A target Debye temperature among crystals of four elements

The search covers 12 crystals of four elements. The goal is a Debye temperature within 20.00 K of 1108.61 K, computed with PBEsol in the unnamed code for one candidate after another. From earlier calculations, the candidates have the following mean nearest-neighbour distances:

| candidate | structure | mean nearest-neighbour distance (Å) |
|---|---|---|
| La2CdSiO6 | R-3 | 1.96 |
| Ag2AsPN4 | I-4 | 1.84 |
| LiCoIrSi | P3m1 | 2.36 |
| Ti4AlSiN2 | P-6m2 | 2.23 |
| AlCuAgIr | P3m1 | 2.56 |
| BeCd5Se3S3 | P3m1 | 2.46 |
| Ti3Mo3C2N4 | P-3m1 | 2.15 |
| ZrHfNb2N4 | I-4m2 | 2.22 |
| Al2GaB5N8 | Pm | 1.62 |
| Zr2Ti2CuAg | P4mm | 2.77 |
| Ga3InB2P6 | C2 | 2.12 |
| CuBiPCl | Pmn2_1 | 2.36 |

In earlier results on crystals of four elements, the Debye temperature was mostly lower for those with a larger mean nearest-neighbour distance. This trend guides the choice. The first candidate is LiCoIrSi, with a Debye temperature of 504.17 K. The last result is below the target, so Al2GaB5N8 follows, whose mean nearest-neighbour distance of 1.62 Å is smaller. It yields 1114.66 K. The result meets the target, so this crystal ends the search.